Aim of this experiment: find, among 15 crystals of space group P3m1 that contain carbon, one with a formation energy of −0.740 eV/atom (tolerance 0.080 eV/atom). Method: r2SCAN in the unnamed plane-wave code, one candidate after the other.

We begin from values obtained in earlier calculations. The volume per atom of each candidate is shown below.

| candidate | volume per atom (Å³) |
|---|---|
| TaMoCO | 10.900 |
| Si4GeC5 | 10.643 |
| TaW2Mo2C5 | 10.582 |
| CdGeCO | 15.268 |
| Hf2WCN2 | 11.414 |
| HfSiC2 | 13.101 |
| HfTi2CN2 | 10.473 |
| TiWC | 12.493 |
| Nb4P3C | 14.909 |
| HfTaMoC3 | 11.250 |
| Ge3Pb2C | 24.410 |
| ZrHf3Al2C2 | 16.751 |
| Ti2NbCN2 | 10.114 |
| HfSiSnC | 18.854 |
| ZrNbCN | 11.663 |

To guide the choice, we rely on a trend seen in earlier results for crystals of space group P3m1 that contain carbon: where the volume per atom is larger, the formation energy is mostly higher as well.

The first calculation, for ZrNbCN, gives −1.201 eV/atom. The result is below the target. We therefore choose a candidate with a larger volume per atom, namely Nb4P3C (14.909 Å³), and obtain −0.759 eV/atom. This crystal is therefore the one we were looking for, and the search ends after two runs.